## Target band gap within films that contain mercury

The search covers 11 films that contain mercury. Its aim is a band gap of 2.111 eV, within 0.070 eV. Each step is one calculation with PBE in VASP 6.6.1.

Earlier calculations provide the mean nearest-neighbour distance for all candidates. The table gives them.

\begin{tabular}{lrrr}
\hline
candidate & crystal structure & film & mean nearest-neighbour distance (Å) \\
\hline
Mg2ZnHgTe4(11-20) & R3m & 9.1 Å & 2.73 \\
Zr4CuHg(101) & P4/mmm & 6.2 Å & 2.91 \\
NaHg(001) & Cmcm & 5.4 Å & 3.15 \\
Cd2HgSeS2(11-20) & P3m1 & 8.6 Å & 2.53 \\
ZnCd3HgTe5(11-20) & R3m & 4.6 Å & 2.73 \\
Hg2TeSe(11-20) & R3m & 9.1 Å & 2.69 \\
CdHgSeS(11-20) & P3m1 & 4.3 Å & 2.51 \\
ZnHg2Te3(010) & Imm2 & 13.7 Å & 2.73 \\
Hg3TeSeS(11-20) & P3m1 & 6.7 Å & 2.63 \\
MgHg2SeS2(11-20) & P3m1 & 4.3 Å & 2.42 \\
ZnHgTeS(11-20) & P3m1 & 8.6 Å & 2.44 \\
\hline
\end{tabular}

This search draws on earlier results for films that contain mercury. In those, the band gap was mostly smaller when the mean nearest-neighbour distance was larger. The next candidate is chosen accordingly.

1. The search starts with Hg3TeSeS(11-20). The result is 0.728 eV.
2. The result falls short. Next comes MgHg2SeS2(11-20), with a smaller mean nearest-neighbour distance of 2.42 Å. The calculation gives 2.146 eV.

This is the crystal sought. The search stops after two runs.